Question: which biaxial strain in the (001) plane brings the band gap of VIn2PO8 (Amm2) to 4.40 eV, within 0.02 eV? Method: HSEsol in VASP 6.6.1. r2SCAN was used for the preceding structure relaxation. Runs are available only at 0, +1.2, +2.4 and +3.6 %.

At 0 %, the first result is 4.50 eV. The first run sat at the edge of the available settings. It came out too high. Settings on only one side are left to try. The run with +1.2 % gives 4.43 eV. The last step went the right way but not far enough. The next run is at +3.6 %, further on. It gives 4.27 eV. The results at +1.2 % and +3.6 % bracket the target. +2.4 % lies between them and is tried next. The result is 4.35 eV. +1.2 % and +2.4 % are neighbouring settings. The target of 4.40 eV lies between their results. Neither result is within the tolerance. The closer one is +1.2 %, with 4.43 eV. A straight line between the two results reaches 4.40 eV at about +1.6 %.